This section determines the biaxial strain in the (010) plane at which the minimum direct gap of In6Te2Se3S (Cm) reaches 0.278 eV, within 0.006 eV. The answer is obtained from PBE+D3(BJ) calculations in Quantum ESPRESSO 7.5. The available runs are restricted to the settings -4.5, -3, -1.5 and 0 %.

At 0 %, the first run yields 0.343 eV. Because the initial run was made at the extreme setting and its value was too high, the search could continue in one direction only. At -1.5 % the value is 0.315 eV. From the last two runs, a linear estimate puts the target at approximately -3.5 %. The next run is therefore at -3 %, the nearest setting available, and gives 0.274 eV. The result agrees with the target of 0.278 eV within the tolerance, so no further run is needed.